### Finding the biaxial strain in the (001) plane at which RbErO2 (R-3m) reaches a target volume per atom

The question for RbErO2 (R-3m) is this: at which biaxial strain in the (001) plane does its volume per atom come to 17.4 Å³, within 0.1 Å³? Calculations with PET-OMat-S in UPET 0.3.1 will tell us. The calculations, however, can be carried out only at -1, 0, +1 and +2 %, so any answer has to come from among these settings.

Starting at 0 %, we obtain 17.1 Å³. So far the result is too low. Physics tells us that stretching a crystal usually gives it more volume, and following that hint we move to +1 %, where the value comes out at 17.4 Å³. That falls within the tolerance, so no further runs are needed, and the search is complete after two runs.